**The formation energy of crystals of four elements and the search for a specified value**

Calculations with r2SCAN, performed in the unnamed code for one candidate at a time, are used to find which of 11 crystals of four elements has a formation energy of -2.9130 eV/atom to within 0.1000 eV/atom.

The candidates and their volume per atom, as known from earlier calculations, are given in the table below.

| candidate | volume per atom (Å³) |
|---|---|
| TiTa2NbO8 (Cmmm) | 11.488 |
| Zn2CdHg2Te5 (Imm2) | 32.569 |
| AlGa3InSb5 (R3m) | 30.221 |
| HfTiSi2Ge2 (F222) | 15.885 |
| BaSrHf2O6 (Imm2) | 14.151 |
| Mg3Zn2HgO6 (P3m1) | 12.613 |
| YSc2In2N5 (R-3m) | 12.508 |
| Ni4CuSn2Sb (I4/mmm) | 16.447 |
| Ti2TaC2N (P-3m1) | 10.268 |
| Al3Ga2InP6 (P3m1) | 21.281 |
| Pd7IrSi6Ge2 (Pm) | 15.026 |

For crystals of four elements, earlier results indicate that the formation energy is mostly higher where the volume per atom is larger. This trend is used to choose the next candidate.

Mg3Zn2HgO6 is calculated first. Its formation energy is -1.9853 eV/atom. The value is above the target. A smaller volume per atom is therefore sought, and TiTa2NbO8 (11.488 Å³) is calculated next, giving -2.9339 eV/atom. Accordingly, this is the crystal sought, and the search is concluded.